## Search over biaxial strain in the (0001) plane for a chosen maximum zone-centre phonon frequency without LO shift of InSe (R3m)

I search for the biaxial strain in the (0001) plane that gives InSe (R3m) a maximum zone-centre phonon frequency without LO shift of 232.9 cm⁻¹ (tolerance 0.6 cm⁻¹), calculating with r2SCAN+D3(BJ) in VASP. My calculations are restricted to -3, -2, -1 and 0 %, so the answer has to come from those runs.

I start at 0 %, which gives 228.9 cm⁻¹. My first run was at one end of the range of settings, and its value came out too low. That leaves only settings on one side, so I ran −1 % next. It gives 232.9 cm⁻¹. That is inside the tolerance, and I need no further runs.